We wish to identify which of 10 sheets that contain sulfur comes within 0.1 states/eV per atom of a density of states near the Fermi level of 1.2 states/eV per atom. Each candidate is calculated separately in VASP with PBE+D3(BJ). Before we begin, it is helpful to see the mean nearest-neighbour distance of each candidate. The values in the table come from earlier calculations.

```
candidate	form	mean nearest-neighbour distance (Å)
VSn2Se5S	2 layers	2.50
ReSeS	single layer	2.45
NbCrS4	2 layers	2.34
CdSnS3	single layer	2.56
NbSO	parallel, O over a hollow	2.22
TiWSe2S2	2 layers	2.45
Hf3Te3Se2S	2 layers	2.69
ZrHfTe2S2	2 layers	2.65
MoSnSe2S2	2 layers	2.48
ReMoS4	single layer	2.39
```

Earlier results for sheets that contain sulfur show that those with a larger mean nearest-neighbour distance mostly have a lower density of states near the Fermi level. We use this trend to guide our choice.

For the first run we choose Hf3Te3Se2S, and obtain 0.2 states/eV per atom. The result falls short of the target. Following the rule of thumb, we move to a smaller mean nearest-neighbour distance and calculate NbSO, whose mean nearest-neighbour distance is 2.22 Å. The result is 1.2 states/eV per atom. With this result we have found the crystal we were looking for, and no further candidates need to be examined.